## Finding the strain along [001] under uniaxial stress at which SrSnO3 (cubic perovskite) reaches a target mean nearest-neighbour distance

Using VASP with PBE, we search for the strain along [001] under uniaxial stress that gives SrSnO3 (cubic perovskite) a mean nearest-neighbour distance of 2.2266 Å, accepting any result within 0.0001 Å of this value. Within the present set of calculations, the setting can take only the values -2, -1, 0, +1 and +2 %, and values in between are not accessible.

We begin at 0 %, where the calculation yields 2.2263 Å. As the current result is too low and stretching a crystal usually moves its atoms apart, the search continues on the side this indicates, with +2 %. That run gives 2.2270 Å.

A straight line through the last two runs reaches the target at about +0.9 %. The nearest available setting is +1 %, and there the calculation gives 2.2266 Å. The result therefore agrees with the target of 2.2266 Å within the tolerance, and no further runs are needed.

The runs described above are listed in the table below in the order in which they were carried out.

\begin{tabular}{lr}
\hline
strain (\%) & mean nearest-neighbour distance (Å) \\
\hline
0 & 2.2263 \\
2 & 2.2270 \\
1 & 2.2266 \\
\hline
\end{tabular}